## A worked search: the transverse speed of sound of crystals of two elements

In this example we had 11 crystals of two elements and wanted to find one with a transverse speed of sound of 4.788 km/s, within 0.100 km/s. We calculated the transverse speed of sound with PET-MAD-S 1.6 in UPET 0.3.1, one candidate at a time. The following table shows the volume per atom for each candidate, taken from earlier calculations.

| candidate | volume per atom (Å³) |
|---|---|
| BaSi2 (P4_332) | 25.3 |
| V2W (cubic Laves) | 14.0 |
| Si7C5 (Cm) | 12.0 |
| ZnPt (P4/mmm) | 14.2 |
| ZrAg5 (P4/mmm) | 18.3 |
| Si5Sn7 (Pm) | 28.2 |
| LaSb (rock salt) | 35.1 |
| VMo3 (Immm) | 15.1 |
| CaO (rock salt) | 13.8 |
| GaTe (rock salt) | 25.2 |
| InI (CsCl type) | 37.7 |

Among crystals of two elements, a larger volume per atom had mostly gone together with a lower transverse speed of sound in earlier results. This pattern helped us decide which candidate to try. The search started with V2W. The calculation gave 2.640 km/s. This was too low, so next we chose a crystal with a smaller volume per atom: Si7C5, whose volume per atom is 12.0 Å³. It gave 6.071 km/s. We drew a straight line through the last two results. It reached the target at a volume per atom of about 12.7 Å³, so we took CaO, the closest remaining candidate at 13.8 Å³. It gave 4.808 km/s. This was the crystal we had been looking for, so the search stopped here.